This part asks at which biaxial strain in the (0001) plane the mean nearest-neighbour distance of AlGaO3 (R3c) comes to 1.907 Å, with a tolerance of 0.002 Å. To answer this, calculations were run with r2SCAN in the unnamed code. Only a fixed set of settings is available for the runs, namely 0, +1.2, +2.4 and +3.6 %.

A first run is made at 0 %, and it gives 1.879 Å. Because stretching a crystal usually moves its atoms apart, and the value at this point is too low, it makes sense to move to +1.2 %. This run gave 1.892 Å. Drawing a straight line through the last two results puts the target at about +2.6 %. The closest available setting is +2.4 %, and there the value is 1.906 Å. This is within the tolerance of the target, so the search ends here.